**The formation energy of crystals of space group Cmm2 and the search for a specified value**

Among 9 crystals of space group Cmm2, one with a formation energy within 0.05 eV/atom of -0.64 eV/atom is sought. Calculations are performed with PBE in the unnamed code for a single candidate at a time.

For each candidate, the volume per atom is available from earlier calculations. The values are as follows.

```
candidate	volume per atom (Å³)
Y2ScAl2In3N8	12.3
NbIr2RuO8	11.2
TaWMo2	16.4
In4As3P	28.8
Al4CoCu2Ir	13.1
ZrFe3Mo3Si6	14.4
Cu2Ag2SO	19.1
HfTi2WO8	11.5
SiGe2Sn3C2	20.4
```

In earlier results for crystals of space group Cmm2, the crystals with a larger volume per atom mostly also have a higher formation energy. The search makes use of this. For HfTi2WO8, the first candidate, the formation energy comes out as -2.79 eV/atom. Since the result is too low, the search moves to a larger volume per atom. The candidate SiGe2Sn3C2, whose volume per atom is 20.4 Å³, gives 0.55 eV/atom. According to a linear estimate based on the last two results, the target corresponds to a volume per atom of about 17.2 Å³. TaWMo2, at 16.4 Å³, is the closest candidate remaining and gives -0.06 eV/atom. Drawing a straight line through the two most recent results, one expects the target at a volume per atom of roughly 12.6 Å³. Among those left, Y2ScAl2In3N8 (12.3 Å³) is nearest, and its result is -0.65 eV/atom. This result matches the target within the tolerance, so the crystal is the one being looked for. The search required four runs.